This search runs through 16 tin vacancies, one calculation at a time, until one has a defect formation energy of 11.8 eV, within 0.4 eV. All calculations use PBEsol in VASP 6.6.1.

Here is the outward shift of the neighbours for each candidate, as found in earlier calculations.

| candidate | crystal structure | defect | mean outward shift of neighbours (Å) |
|---|---|---|---|
| ZnSnN2 | R3m | Sn vacancy, cell of 27 atoms | 0.2 |
| TiSn3O8 | Cmmm | Sn vacancy (site 1 of 2), cell of 23 atoms | 0.2 |
| SrInSn | P6_3/mmc | Sn vacancy, cell of 35 atoms | −0.4 |
| ZrSn2S6 | – | Sn vacancy, sheet, cell of 26 atoms | −0.4 |
| Si4Ge3Sn | Cm | Sn vacancy, cell of 31 atoms | −0.4 |
| GeSn3O8 | Cmmm | Sn vacancy (site 1 of 2), cell of 23 atoms | 0.1 |
| HfSn3O8 | Pmmm | Sn vacancy (site 3 of 3), cell of 23 atoms | 0.1 |
| SnO2 | I4_1/amd | Sn vacancy, cell of 29 atoms | 0.2 |
| SiGeSn2O8 | I-4 | Sn vacancy (8-fold site), cell of 23 atoms | 0.1 |
| Sc3SnC | Pm-3m | Sn vacancy, cell of 34 atoms | 0.0 |
| CsRbSnCl6 | F-43m | Sn vacancy, cell of 35 atoms | −0.2 |
| MnAuSn | half-Heusler | Sn vacancy, cell of 23 atoms | 0.0 |
| TaSnS2 | P6_3/mmc | Sn vacancy, cell of 31 atoms | 0.0 |
| Si2GeSn3N8 | Imm2 | Sn vacancy (6-fold site), cell of 27 atoms | 0.1 |
| Si2Ge5Sn | P3m1 | Sn vacancy, cell of 31 atoms | −0.6 |
| Si2Sn | P3m1 | Sn vacancy (site 1 of 4), cell of 35 atoms | −0.8 |

For tin vacancies, earlier results suggest a useful rule: where the outward shift of the neighbours is larger, the defect formation energy is mostly higher too. This helps decide which candidate to try.

First in line is the Sn vacancy in SrInSn, with a result of 1.3 eV.

Since the value falls short, the search moves to the Sn vacancy in TiSn3O8, whose outward shift of the neighbours of 0.2 Å is larger. It gives 11.6 eV.

The target of 11.8 eV has now been reached closely enough, and this crystal ends the search after two runs.